Calculations with PBE in the unnamed code are used to find the share of Te replaced by Se at which the density of CdTe (zinc blende) comes to 5.478 g/cm³, within 0.008 g/cm³. The available runs cover 0, 25, 50, 75 and 100 % and nothing in between.

The first run, at 0 %, gives 5.500 g/cm³. The search began at one boundary of the settings, where the value proved too high. Moving to the only side left, it tries 50 % and finds 5.445 g/cm³. Drawing a straight line through the last two points puts the target near 20 %. The closest setting we can use is 25 %, and it yields 5.478 g/cm³. The value meets the target of 5.478 g/cm³ within the tolerance. The search is complete after three runs.